Finding the pressure that gives InCuSnO4 (Pmc2_1) a target volume per atom

I searched for the pressure that gives InCuSnO4 (Pmc2_1) a volume per atom of 11.901 Å³, accepting a deviation of 0.050 Å³. All runs used MACE-MPA-0 with MACE. No settings other than 0, 2.5, 5, 7.5 and 10 GPa can be used for the runs.

At 0 GPa, the calculation gives 12.436 Å³.

Because pressure lowers the volume per atom, and the current value is too high, the appropriate next step is 5 GPa. The run there gives 11.903 Å³. The result is within the tolerance, which ends the search after two runs.